Calculations with PBE in CP2K 2026.2 are used to find the biaxial strain in the (10-10) plane at which the band gap of Al2GaN3 (P3m1) matches 2.64 eV, with a tolerance of 0.02 eV. Runs were possible at -0.75, 0, +0.75 and +1.5 % only, and the discussion below is confined to these settings.

At 0 %, the initial calculation yields a value of 2.79 eV. As the value exceeds the target and the direction of change is not yet known, a second run is carried out at -0.75 %. It gives 2.84 eV.

As the last step proved to be in the wrong direction, the search turns to +0.75 %, on the other side, where the value is 2.65 eV. This is sufficiently close to the target value of 2.64 eV, and the search ends here.

The entries below correspond to the runs just described and are given in the order of execution.

| strain (%) | band gap (eV) |
|---|---|
| 0 | 2.79 |
| -0.75 | 2.84 |
| 0.75 | 2.65 |